Target mean nearest-neighbour distance of TaNb6 (I4/mmm): scan over biaxial strain in the (001) plane

Calculations with HSE06 in the unnamed plane-wave code were used to find the biaxial strain in the (001) plane giving TaNb6 (I4/mmm) a mean nearest-neighbour distance of 2.846 Å, within 0.001 Å. Only the settings 0, +0.8, +1.6 and +2.4 % were available for the runs.

At +0.8 %, the first run gave 2.853 Å.

So far the value had been too high. It is known that stretching a crystal usually moves its atoms apart. On that basis 0 % was chosen next, and it gave 2.846 Å. This was close enough to 2.846 Å, and the search was closed after two runs.